**Screening crystals of space group R-3c by formation energy**

This search goes through 10 crystals of space group R-3c one at a time, calculating the formation energy with r2SCAN in GPAW 26.7.0, until one reaches -0.4052 eV/atom within 0.1000 eV/atom.

Earlier calculations give the volume per atom of each candidate:

```json
[
  {"candidate": "TaCu5", "volume per atom (Å³)": 12.763},
  {"candidate": "ZnSe3C", "volume per atom (Å³)": 20.447},
  {"candidate": "ZnCO3", "volume per atom (Å³)": 9.325},
  {"candidate": "YAlO3", "volume per atom (Å³)": 10.138},
  {"candidate": "Cu5Mo", "volume per atom (Å³)": 12.421},
  {"candidate": "MgCO3", "volume per atom (Å³)": 9.303},
  {"candidate": "Fe2S3", "volume per atom (Å³)": 13.784},
  {"candidate": "ZnGeO3", "volume per atom (Å³)": 11.068},
  {"candidate": "MgGeO3", "volume per atom (Å³)": 10.938},
  {"candidate": "ZnSiO3", "volume per atom (Å³)": 10.673}
]
```

Earlier results for crystals of space group R-3c suggest that the formation energy is mostly higher where the volume per atom is larger, and the search uses this as a guide. The search starts with MgCO3, giving -2.2222 eV/atom. The value is too low, so the next candidate, Fe2S3, has a larger volume per atom (13.784 Å³). It yields -0.3673 eV/atom. This meets the target of -0.4052 eV/atom, so it is the crystal in question.